Task: find the biaxial strain in the (0001) plane at which AlGaInN3 (P3m1) has a strain normal to the plane of −0.881 %, give or take 0.080 %. Each run uses PET-MAD-S 1.6+D3(BJ) in UPET. Runs are only possible at -1.5, -0.75, +0.75 and +1.5 %.

At −1.5 %, the starting point, the value is 0.826 %. So far the value is too high. Since a crystal that is stretched in a plane usually gets thinner across it, the search moves to +0.75 %. The result is −0.432 %. A linear estimate from the last two points puts the target near +1.55 %. We run at +1.5 %, the closest setting on offer, and get −0.868 %. The target is met, so the search finishes.